Goal: a density of 9.87 g/cm³ for Co2Mo (cubic Laves), within 0.01 g/cm³, by adjusting the strain along [001] under uniaxial stress. Calculations: MACE-MPA-0, MACE. I have -0.75, 0, +0.75 and +1.5 % to choose from when setting up runs, and nothing in between.

The first run, at 0 %, gives 9.84 g/cm³. The result so far is too low. Since stretching a crystal usually lowers its density, I moved to −0.75 %, which gives 9.87 g/cm³. This meets the target of 9.87 g/cm³ within the tolerance, and I stopped after two runs.